Finding the strain along [110] under uniaxial stress that gives W7Mo (P-4m2) a chosen volume per atom

The question is which strain along [110] under uniaxial stress brings the volume per atom of W7Mo (P-4m2) to 16.245 Å³, within 0.020 Å³. Calculations with PET-OMat-S in UPET answer it. The set of possible settings is limited to -3, -1.5, 0, +1.5 and +3 %.

The search starts at 0 %. The result is 16.376 Å³.

The value so far is too high. It is known that stretching a crystal usually gives it more volume. This points to -1.5 %. The run there gave 16.294 Å³.

The linear estimate from the last two runs is about -2.4 %. The closest setting on offer is -3 %. The result is 16.216 Å³.

The search ends without a match. The target of 16.245 Å³ lies between the results for -3 % and -1.5 %. Both results fall outside the tolerance. -3 % comes closest, with 16.216 Å³. Linear interpolation puts the target at about -2.4 %.

The table lists every run described above, in the order made.

| strain (%) | volume per atom (Å³) |
|---|---|
| 0 | 16.376 |
| -1.5 | 16.294 |
| -3 | 16.216 |